**The biaxial strain in its plane at which GeSe (single layer) attains a given band gap**

For GeSe (single layer), the aim is a band gap of 1.10 eV, within 0.02 eV, by adjusting the biaxial strain in its plane. Each run is calculated with HSE06@PBE in GPAW. The crystal structures had been relaxed beforehand with PBEsol. Calculations are available only at -1, 0, +1 and +2 %.

At 0 %, the first run yields 1.25 eV. The value exceeds the target, and the way to go is not yet known. A run at -1 % gives 1.11 eV. This lies within the tolerance, and the search ends after two runs.